Using r2SCAN in VASP 6.6.1, we compute the band gap of 9 crystals that contain nitrogen one by one until a candidate reaches 1.053 eV within 0.050 eV. The following table gives the known mean atomic mass of each candidate.

| candidate | mean atomic mass (u) |
|---|---|
| Nb2CN (Amm2) | 53.0 |
| Y2ScInN4 (I-4m2) | 49.2 |
| Na3V6N11 (P4bm) | 26.4 |
| Y2In3BN6 (Cm) | 51.4 |
| Ga3AsN4 (P3m1) | 42.5 |
| TiTaWN3 (Pm) | 75.8 |
| Zr2Hf5N7 (C2/m) | 83.8 |
| Ir2N (antifluorite) | 132.8 |
| Si2GeN4 (R3m) | 26.4 |

The choice of candidates follows a trend seen in earlier results for crystals that contain nitrogen. In these, a higher mean atomic mass usually comes with a smaller band gap. TiTaWN3 comes first, with a calculated band gap of 0.000 eV. The result lies below the target, which points to Ga3AsN4 with its lower mean atomic mass of 42.5 u. It yields 0.148 eV. A lower mean atomic mass should raise the result, so we calculate Na3V6N11, with 26.4 u, and find 1.027 eV. This makes it the crystal sought, and the search stops here.